We sought the biaxial strain in its plane at which the electron affinity of GeSe (single layer) reaches 3.394 eV within 0.009 eV, using PBEsol calculations in VASP. Calculations are available only at the following settings: -2, -1, 0, +1 and +2 %.

The first setting, 0 %, gives a value of 3.419 eV. The result is too high. Because one run does not reveal the trend, a further calculation at -1 % was carried out, giving 3.397 eV. With the target of 3.394 eV reproduced within the tolerance, the search is complete.